This search goes through 11 crystals of four elements looking for an effective hole mass of 0.96 mₑ, within 0.08 mₑ. We run rSCAN in GPAW on one candidate at a time. For the geometry, we relied on structures relaxed earlier with PBEsol. From previous calculations we know the minimum direct gap for every candidate. Here they are:

```
candidate	minimum direct gap (eV)
LiTa2HO6 (R3)	4.162
BeCdSeS (P3m1)	2.397
HfSi2SnO8 (I-4m2)	3.641
K2CuAsCl6 (Fm-3m)	1.835
Al2GaInN4 (P-42m)	2.446
GaInTeS (Pmn2_1)	1.357
SrCaPI (Pmm2)	1.466
MgZnCd2Te4 (P3m1)	1.524
Al2GaAsP2 (I-4m2)	2.044
HfTiPb2O6 (Fm-3m)	2.919
YAl4BN6 (P3m1)	2.895
```

Earlier results for crystals of four elements show that those with a larger minimum direct gap mostly have a larger effective hole mass. We use this to guide the choice.

We began with K2CuAsCl6, whose effective hole mass comes out at 0.35 mₑ. Since we fell short, the next candidate is Al2GaInN4, whose minimum direct gap is larger at 2.446 eV. It comes out at 0.53 mₑ. From the last two points, a straight line suggests a minimum direct gap of about 3.906 eV. We picked LiTa2HO6, the closest remaining candidate at 4.162 eV, and got 2.20 mₑ. Going by a linear estimate from the last two results, the target lies at a minimum direct gap of about 2.888 eV. The best match left is YAl4BN6 at 2.895 eV, giving 0.97 mₑ. With that, we have found the crystal we wanted, and no further candidates need checking.